We seek the pressure for which the calculated mean nearest-neighbour distance of Ti2MoN3 (P-3m1) equals 2.101 Å within 0.001 Å. All runs use WC in SIESTA. Calculations are available only at the following settings: 0, 1.5, 3 and 4.5 GPa.

The first run, at 0 GPa, gives 2.111 Å. The value so far is too high. Since pressure usually brings the atoms closer together, the next setting is 3 GPa, which gives 2.105 Å. A straight line through the last two points puts the target near 5.0 GPa. We run at 4.5 GPa, the nearest available setting, and obtain 2.101 Å. This is within the tolerance, so the search ends.